We want to find the number of layers at which the band gap of SnO (P4/nmm) comes to 3.0 eV, to within 0.1 eV, using rev-vdW-DF2 calculations in VASP. The setup allows runs at 1, 2, 3 and 4 layers only, and nothing in between.

A first run at 3 layers yields 0.7 eV. Too low, and with one run we do not know in which direction to change the setting. The second run, at 2 layers, gives 1.2 eV.

The last step went the right way but not far enough, so the next run is at 1 layer, further on. It gives 3.0 eV. The value is within the tolerance, and we stopped the search at this point, after three runs in total.

For reference, all of these runs are collected in the following table in the order they were carried out.

```
layers  band gap (eV)
3                 0.7
2                 1.2
1                 3.0
```